The question here is which of 9 films with (110) faces reaches an ionisation energy of 5.711 eV, within 0.060 eV. Candidates are calculated one after the other with HSE06+D3(BJ), using VASP. All crystal structures in this set come from an earlier relaxation with PBEsol.

Earlier calculations give the band gap for every candidate, as shown in the following table.

```
candidate      crystal structure                     film  band gap (eV)
Zn5Se2S3(110)                  –  10 Å, Se at the surface           3.25
CuI(110)             zinc blende                    8.4 Å           3.09
ZnS(110)                       –   10 Å, S at the surface           3.66
InSb(110)            zinc blende                   11.5 Å           1.18
LiAsSe2(110)                C2/m                    5.4 Å           0.66
AlSb(110)            zinc blende                    6.5 Å           0.29
LiCl(110)              rock salt                    3.6 Å           6.46
SiC(110)             zinc blende          9.2 Å, H-capped           2.98
SnC(110)             zinc blende          5.3 Å, H-capped           3.13
```

The choice of candidates is guided by earlier results for films with (110) faces. In these, a larger band gap has mostly come with a higher ionisation energy.

For the first candidate, Zn5Se2S3(110), the calculation gives 6.315 eV.

That is above the target. The next candidate therefore has a smaller band gap: InSb(110), at 1.18 eV, which gives 4.883 eV.

Drawing a straight line through the last two points gives a band gap of roughly 2.38 eV for the target, and the nearest remaining candidate, SiC(110) (2.98 eV), yields 5.745 eV.

The search stops here, since this crystal is the one that was looked for.